# The density of crystals that contain tantalum and the search for a wanted value

This section follows a search among 15 crystals that contain tantalum for a density of 8.99 g/cm³, within 0.20 g/cm³, in which the candidates are calculated one at a time with SevenNet-l3i5 in SevenNet 0.13.0. The table below lists the mean atomic mass, already known, for each of the candidates.

| candidate | structure | mean atomic mass (u) |
|---|---|---|
| Na2TaNbO6 | R-3 | 41.6 |
| Ti2TaN3 | Immm | 53.1 |
| CaTa2Bi2O9 | I4/mmm | 68.9 |
| Ta2NbVC4 | P-6m2 | 69.2 |
| ZrTaMo | Cmmm | 122.7 |
| Ta2AgHO6 | R3 | 56.7 |
| ZrTaSi4 | Amm2 | 64.1 |
| Sc2TaNbFe2Ru2 | Pma2 | 84.7 |
| Ta2WMo | Heusler | 160.4 |
| Sr2TaGaO6 | P4/mcc | 52.2 |
| Ba4Ta2O9 | P6_3/m | 70.3 |
| Zr3Ta2C5 | P-6m2 | 69.6 |
| TaAlN2O | C2/m | 50.4 |
| TaRuO4 | Cmmm | 57.7 |
| TaVO5 | I4mm | 44.6 |

Previous calculations on crystals that contain tantalum indicate that the density is mostly higher where the mean atomic mass is higher. This relation, limited to crystals that contain tantalum, is used to choose the next candidate.

1. We begin with TaVO5, for which the calculation gives 4.19 g/cm³.
2. Since the result falls short of the target, we turn to a higher mean atomic mass and take Sc2TaNbFe2Ru2, with 84.7 u, which gives 9.06 g/cm³.

With this value inside the tolerance, the crystal in question has been found.